### Search over biaxial strain in the (001) plane for a target mean nearest-neighbour distance in GaInAsP (Pmn2_1)

Calculations with PBE in VASP were used to establish at which biaxial strain in the (001) plane the mean nearest-neighbour distance of GaInAsP (Pmn2_1) comes to 2.448 Å, with a tolerance of 0.002 Å. Calculations are available only at -2, -1, 0, +1 and +2 %.

The first setting tested was 0 %, giving 2.456 Å. As the result is too high and stretching a crystal usually moves its atoms apart, the search was moved accordingly. With -2 %, 2.440 Å was obtained. From a straight line through the last two points, the target is expected at approximately -1.0 %, so the nearest available setting, -1 %, was used next, giving 2.448 Å. The target of 2.448 Å is thereby met within the tolerance, and the search was stopped.

The runs are summarised below in chronological order.

\begin{tabular}{lr}
\hline
strain (\%) & mean nearest-neighbour distance (Å) \\
\hline
0 & 2.456 \\
-2 & 2.440 \\
-1 & 2.448 \\
\hline
\end{tabular}